At what biaxial strain in the (0001) plane does the band gap of LaY3O6 (R3) come to 3.92 eV? A result within 0.02 eV is accepted, and each run is made with PBEsol in Quantum ESPRESSO. Only a limited set of settings is available for the calculations, namely -1.2, 0, +1.2 and +2.4 %.

At 0 %, the calculation yields 4.17 eV. This is too high, and from a single run the direction of the next step cannot be known. A second run is therefore made at −1.2 %, giving 4.29 eV.

From a linear estimate based on the last two results, the target should be reached near +2.5 %. The run is therefore made at +2.4 %, the closest setting available, and 3.92 eV is obtained. Since this lies within the tolerance, no further run is needed.